Adjusting the thickness of a film with (11-20) faces to set the band gap of Li2HCl (R-3m)

For Li2HCl (R-3m), we search for the thickness of a film with (11-20) faces that brings the band gap to 3.23 eV within 0.02 eV. Each run is a PBEsol calculation in GPAW 26.7.0. For this question the available settings are 5, 8.3, 11.6 and 15 Å. Intermediate values cannot be run.

The search begins at 15 Å, with a result of 3.66 eV. Because the first run already sat at the end of the range and came out too high, every remaining setting lies on one side of it. We therefore continued with 11.6 Å and obtained 3.57 eV. We need to go further in the same direction, and 8.3 Å gives 3.43 eV. We moved in the right direction, but not far enough. The next run is at 5 Å, further on, and gives 3.24 eV. The result lies within the tolerance, which completes the search after four runs.

The runs discussed above are listed in the table that follows, in the order they were performed.

```
thickness (Å)  band gap (eV)
15                      3.66
11.6                    3.57
8.3                     3.43
5                       3.24
```